The surface energy is to be calculated, candidate by candidate, for 11 films with (11-20) faces until one matches 0.29 J/m² within 0.07 J/m². All runs use SevenNet-0+D3(BJ) in SevenNet. The table lists the mean nearest-neighbour distance for every candidate, taken from previous calculations.

\begin{tabular}{lrrr}
\hline
candidate & crystal structure & film & mean nearest-neighbour distance (Å) \\
\hline
HgCdSe2(11-20) & P3m1 & 6.6 Å & 2.6202 \\
Ga2CuAgO4(11-20) & P-6m2 & 7.5 Å & 1.9176 \\
Al2O3(11-20) & R-3 & 9.6 Å & 1.8189 \\
LiTaO3(11-20) & R3c & 10.3 Å & 1.9046 \\
AlGa2N3(11-20) & P3m1 & 4.7 Å & 1.8493 \\
AlGaO3(11-20) & R3c & 9.8 Å & 1.8623 \\
ZnCdTe2(11-20) & P3m1 & 4.4 Å & 2.6427 \\
CdZnS2(11-20) & P3m1 & 3.9 Å & 2.3266 \\
Mg2ZnCdS4(11-20) & P3m1 & 6.0 Å & 2.3720 \\
MgSnN2(11-20) & P3m1 & 5.2 Å & 2.0158 \\
ZnCdSe2(11-20) & P3m1 & 8.3 Å & 2.4810 \\
\hline
\end{tabular}

Among films with (11-20) faces, previous calculations indicate that those with a larger mean nearest-neighbour distance tend to have a lower surface energy. The search uses this trend.

The first candidate is MgSnN2(11-20), with a surface energy of 1.53 J/m².

To lower the result, the search moves to a larger mean nearest-neighbour distance with HgCdSe2(11-20) (2.6202 Å), which gives 0.34 J/m².

With the target of 0.29 J/m² met, this crystal is the one sought, found after two runs.